Search over pressure for the density of BN (P6_3/mmc)

Goal: find the pressure at which the density of BN (P6_3/mmc) reaches 2.442 g/cm³, within 0.020 g/cm³. Calculated with GFN1-xTB in tblite 0.8.0. Settings are limited to 0, 0.5, 1 and 2 GPa. Other values cannot be run.

First run at 1 GPa: 2.388 g/cm³. Value too low at this point. Pressure raises the density, so we try 2 GPa next. The run gives 2.476 g/cm³. None of the settings gives a result within the tolerance. The target, 2.442 g/cm³, lies between the results of the neighbours 1 GPa and 2 GPa. 2 GPa is nearest, with 2.476 g/cm³. A straight line between them gives about 1.61 GPa at the target.